Searching films with (11-20) faces that contain platinum for a target density of states near the Fermi level

In this example we had 8 films with (11-20) faces that contain platinum and wanted to find one with a density of states near the Fermi level of 0.53 states/eV per atom, within 0.01 states/eV per atom. We calculated the density of states near the Fermi level with PBE in GPAW, one candidate at a time.

The mean nearest-neighbour distance of each candidate was already known from earlier calculations. We listed these values in the table below.

| candidate | crystal structure | film | mean nearest-neighbour distance (Å) |
|---|---|---|---|
| PdPtSi4(11-20) | R-3m | 8.7 Å | 2.5045 |
| PtTe(11-20) | R-3m | 5.9 Å | 2.6226 |
| PdPt(11-20) | R-3m | 8.4 Å | 2.7014 |
| PtTeSe(11-20) | P3m1 | 9.8 Å | 2.5298 |
| Li2InPt3(11-20) | – | 8 Å, In at the surface | 2.6497 |
| BaPtSb(11-20) | P-6m2 | 11.5 Å | 2.8982 |
| LiPt(11-20) | – | 8 Å, Li at the surface | 2.6092 |
| Al3NiPt(11-20) | P3m1 | 4.1 Å | 2.4943 |

Among films with (11-20) faces that contain platinum, a larger mean nearest-neighbour distance had mostly gone together with a higher density of states near the Fermi level in earlier results. This pattern helped us decide which candidate to try.

We began with PtTeSe(11-20) and obtained a density of states near the Fermi level of 0.38 states/eV per atom.

This was too low, so next we chose a crystal with a larger mean nearest-neighbour distance: LiPt(11-20), whose mean nearest-neighbour distance is 2.6092 Å. It gave 0.53 states/eV per atom.

The value lay within the tolerance, so this crystal was the one, and the search was complete after two runs.